At which biaxial strain in the (100) plane does the Fermi velocity of Nb2WMo (P2/m) come to 6.516 ×10⁵ m/s, to within 0.010 ×10⁵ m/s? This question is addressed through r2SCAN calculations carried out in VASP. Calculations can be carried out only at the following settings: -3.6, -2.4, -1.2 and 0 %.

The initial run was made at 0 % and produced 6.362 ×10⁵ m/s. The starting setting was the most extreme one available. Its value fell short of the target. Settings on the far side do not exist, so the search moved the other way. With -1.2 %, the value is 6.522 ×10⁵ m/s. This value agrees with the target of 6.516 ×10⁵ m/s within the tolerance, and the search ends here.